For 9 crystals that contain indium, the question is which one reaches an effective hole mass of 0.462 mₑ within 0.040 mₑ. One candidate after another is calculated with LDA, using Quantum ESPRESSO 7.5. Known from earlier calculations, the band gap of the candidates is as follows.

\begin{tabular}{lrr}
\hline
candidate & structure & band gap (eV) \\
\hline
Al2InP3 & Imm2 & 1.38 \\
NaInSe2 & R-3m & 0.91 \\
Al2InSb3 & Imm2 & 0.86 \\
AlIn3B2N6 & P31m & 0.92 \\
Al2In3AsP4 & R3m & 0.76 \\
NaInO2 & R-3m & 2.16 \\
Al4GaInP6 & P3m1 & 0.99 \\
ScInN2 & P-4m2 & 1.32 \\
K2AlInTe4 & I-42m & 1.11 \\
\hline
\end{tabular}

For crystals that contain indium, earlier results indicate that the effective hole mass is mostly larger where the band gap is larger. This trend guides the choice. Calculation begins with ScInN2, which gives 1.069 mₑ. A smaller band gap is needed after this high result, and Al2In3AsP4, at 0.76 eV, is calculated next, giving 0.186 mₑ. The last two results, on a straight line, point to a band gap near 0.94 eV. Among the candidates not yet calculated, AlIn3B2N6 (0.92 eV) lies nearest and gives 0.435 mₑ. With this value inside the tolerance, the search is complete after three runs.